# On the dependence of the volume per atom of InTl2I3 (Cmmm) on pressure

This section determines the pressure at which InTl2I3 (Cmmm) attains a volume per atom of 32.5 Å³, within 0.3 Å³, using PBEsol calculations carried out in Quantum ESPRESSO 7.5. Calculations are available at 0, 1.5, 3 and 4.5 GPa and at no other settings.

At 0 GPa, the starting point, the result is 34.9 Å³.

So far the result is too high. It is known that pressure lowers the volume per atom, and this points the search toward 3 GPa. The value there is 31.7 Å³.

With the target between the values at 0 GPa and 3 GPa, the next setting is 1.5 GPa, lying between these two. The result is 33.1 Å³.

No available setting meets the target of 32.5 Å³ within the tolerance. It lies between the results for 1.5 GPa and 3 GPa, which are neighbours, and the nearer one is 1.5 GPa, giving 33.1 Å³. Joining the two results by a straight line gives about 2.1 GPa.